### Selecting one of the crystals of three elements by its formation energy

The formation energy is to be calculated with MACE-MPA-0+D3(BJ) in MACE 0.3.16, one crystal at a time, until one of 11 crystals of three elements is found with a value of −0.594 eV/atom, within 0.100 eV/atom. The mean atomic mass of each candidate is already known and is listed below.

\begin{tabular}{lrr}
\hline
candidate & structure & mean atomic mass (u) \\
\hline
HfTiO4 & C2/m & 48.4 \\
Si3GeO8 & P3m1 & 23.7 \\
La5YO9 & P3m1 & 61.8 \\
GaAlP2 & Pmn2\_1 & 39.7 \\
Cd3Se2S & Cmc2\_1 & 87.9 \\
NaBiO3 & R-3 & 56.0 \\
ZrTiSe4 & P2\_1/m & 75.8 \\
BiSb5Te6 & P3m1 & 131.9 \\
Hf3Si3N8 & P-6 & 52.3 \\
SbAsI6 & R3 & 119.8 \\
ScAl3O6 & R-3 & 22.2 \\
\hline
\end{tabular}

Earlier results for crystals of three elements show that those with a higher mean atomic mass mostly have a higher formation energy. This guides the choice of the next candidate.

Candidate 1 is NaBiO3, giving −1.402 eV/atom. The value is too low, so the search turns to a higher mean atomic mass: ZrTiSe4, at 75.8 u, gives −1.162 eV/atom. Joining the last two results by a straight line gives a mean atomic mass of roughly 122.7 u for the target. The nearest candidate left is SbAsI6 (119.8 u), and it gives −0.635 eV/atom. This value satisfies the tolerance, and the search among the crystals stops with this one.